The question here is which of 10 crystals of three elements has a band gap of 0.76 eV, within 0.08 eV. We calculate the band gap one candidate at a time with HSE06 in the unnamed plane-wave code. These calculations use structures that were relaxed with a different method, r2SCAN.

For every candidate we already know the mean atomic mass, listed below.

| candidate | structure | mean atomic mass (u) |
|---|---|---|
| AlRh2W | P4/mmm | 104.16 |
| Ga2CoNi | P4mm | 64.27 |
| GaB2P3 | P3m1 | 30.71 |
| BaRh2As2 | I4/mmm | 98.60 |
| CaMg5N4 | C2 | 21.76 |
| CaCd2Sb2 | P-3m1 | 101.68 |
| TaNbN2 | Pmm2 | 75.47 |
| Sc6In2O | Fm-3m | 57.26 |
| Hf2CN4 | P-3m1 | 60.72 |
| Zn2CdO3 | Imm2 | 48.53 |

Earlier results for crystals of three elements show that those with a higher mean atomic mass mostly have a smaller band gap, and we use this to guide the choice. Starting with BaRh2As2, the band gap is 0.00 eV. As the result falls short of the target, TaNbN2, with a lower mean atomic mass of 75.47 u, is calculated next and gives 0.00 eV. This is below the target. The next crystal is Sc6In2O, whose mean atomic mass of 57.26 u is lower. It gives 0.00 eV. With the value below the target, GaB2P3 is tried next for its lower mean atomic mass of 30.71 u. The result is 0.77 eV. That settles it: this is the crystal we were looking for, found after four runs.